The aim is to find the biaxial strain in the (0001) plane at which the minimum direct gap of GaInP2 (P3m1) reaches 1.015 eV, to within 0.010 eV. This is determined from calculations with HSE06@PBE in GPAW. The geometries come from an earlier relaxation with PBE. Results can only be obtained for -1.6, -0.8, 0, +0.8 and +1.6 %.

The first run, at 0 %, gives 1.179 eV. Too high, but with only one point the direction is unclear. A second run at -1.6 % gives 1.304 eV. The last two runs, joined by a straight line, reach the target at approximately +2.10 %. The next run is therefore at +1.6 %, which gives 1.012 eV. This lies within the tolerance, so the search ends here.